# Which shear strain between [001] and [110] gives Ir (fcc) the wanted Fermi velocity

Question: for which shear strain between [001] and [110] is the Fermi velocity of Ir (fcc) equal to 7.95 ×10⁵ m/s, within 0.01 ×10⁵ m/s? I settle it with calculations at the PBE level in FLEUR. The geometries come from a prior relaxation with PBEsol. For the calculations, I am limited to 0, +2.25, +4.5 and +6.75 %.

I start at +6.75 %, which gives 7.72 ×10⁵ m/s. I began with the setting at the end of the range. The value there is too low, so the remaining candidates all lie on one side, and I continue with +4.5 %, which gives 7.84 ×10⁵ m/s.

A straight line through the last two runs reaches the target at about +2.4 %. The nearest available setting is +2.25 %, which gives 7.95 ×10⁵ m/s. That is close enough to the target of 7.95 ×10⁵ m/s, and I stop.

All runs from the steps above are listed below in the order I made them.

```
strain (%)  mean Fermi velocity (×10⁵ m/s)
6.75                                  7.72
4.5                                   7.84
2.25                                  7.95
```